The question addressed here is what strain along [0001] under uniaxial stress gives AlGa2InO6 (R3) a band gap of 2.720 eV, within 0.001 eV. It is answered by a sequence of PBEsol calculations in ABINIT 10.8.3. Calculations are available only at the following settings: -3, -1.5, 0, +1.5 and +3 %.

The search begins at 0 %, where the result is 2.685 eV. The result lies below the target. To establish the direction of the trend, a second run is performed at -3 %, with the result 2.723 eV.

The results at -3 % and 0 % bracket the target. A run at -1.5 %, which lies between them, yields 2.720 eV. This value meets the target of 2.720 eV within the tolerance, which concludes the search.